The band gap of AlSb (zinc blende) as a function of pressure

This exercise finds the pressure giving AlSb (zinc blende) a band gap of 1.66 eV, within 0.01 eV. All runs are HSEsol calculations in VASP. The geometries used here come from earlier relaxations with PBEsol. The choice of settings is limited to 0, 2, 4 and 8 GPa.

A first run at 0 GPa returns 1.76 eV.

The first result, taken at an end of the range, was too high. This leaves only one direction open. Running with 2 GPa gives 1.71 eV.

A straight line through the last two runs reaches the target at about 4.0 GPa. The nearest available setting is 4 GPa, which gives 1.65 eV.

The target is reached at 4 GPa, with 1.65 eV. This took three runs.